The task is to find the biaxial strain in its plane at which BN (single layer) has a minimum optical phonon frequency of 709.8 cm⁻¹, to within 1.0 cm⁻¹. I use GFN1-xTB in tblite 0.8.0 for the runs. In this workflow I am limited to the settings -1, 0, +1 and +2 %.

The first run, at -1 %, gives 684.4 cm⁻¹. Run one was made at the extreme setting and fell short of the target. With the remaining settings all on one side, +1 % came next. Its result was 703.7 cm⁻¹.

The straight line through the last two results crosses the target at about +1.6 %. At the nearest setting, +2 %, I get 710.0 cm⁻¹. This result is close enough to the target of 709.8 cm⁻¹, and I end the search after three runs.